# Target electron affinity for InCuTe2 (P-4m2): search over number of layers

Goal: an electron affinity of 3.76 eV for InCuTe2 (P-4m2), within 0.02 eV, by varying the number of layers. All runs use PBE+D3(BJ) in Quantum ESPRESSO 7.5. Each run must use one of the following settings: 1, 2, 3 and 5 layers.

At 2 layers, the first calculation gives 3.97 eV. This is too high, and one run does not show which way to go, so a second run is made at 1 layer. It gives 3.75 eV. This meets the target 3.76 eV within the tolerance. The search ends here, after two runs.